Our target is a band gap of 1.023 eV for SiSnSe2S2 (single layer), with a tolerance of 0.006 eV. The quantity to vary is the biaxial strain in its plane. Calculations are done with HSE06@PBE in GPAW. The crystal structures were relaxed beforehand with r2SCAN. The allowed settings are 0, +1.5, +3 and +6 %, and no others.

Start with a run at +1.5 %. This gives 0.995 eV. The result is below the target. To learn which way the value moves, we run at +3 %. This gives 1.024 eV. That is close enough to 1.023 eV. No further run is needed.